Determination of the biaxial strain in the (100) plane that yields a prescribed mean nearest-neighbour distance in ZrHf2WC4 (C2/m)

The biaxial strain in the (100) plane at which the mean nearest-neighbour distance of ZrHf2WC4 (C2/m) reaches 2.2463 Å, within 0.0006 Å, is sought here by calculations with r2SCAN in VASP 6.6.1. The settings considered here are restricted to -1.5, -1, -0.5 and 0 %.

A first calculation at 0 % gives 2.2504 Å. It is known that stretching a crystal usually moves its atoms apart. With the current value too high, the calculation was therefore repeated at -0.5 %, which yielded 2.2463 Å. The result is therefore sufficiently close to the target of 2.2463 Å, and no further runs were needed.